Search for Pb (fcc): at what pressure is the Fermi velocity equal to 14.28 ×10⁵ m/s, within 0.05 ×10⁵ m/s? Each run is an LDA calculation in FLEUR. Relaxation of the structures was done earlier, with PBEsol. Runs are available only at 0, 1, 2 and 3 GPa.

The search starts at 0 GPa. The result is 14.15 ×10⁵ m/s. The first run used the setting at the end of the range, and its value was too low. Only settings on one side remain. The next run uses 1 GPa and gives 14.38 ×10⁵ m/s. Result: no setting found. The target, 14.28 ×10⁵ m/s, sits between the values for the neighbouring settings 0 GPa and 1 GPa. 1 GPa is nearest with 14.38 ×10⁵ m/s. A linear estimate places 14.28 ×10⁵ m/s at about 0.6 GPa.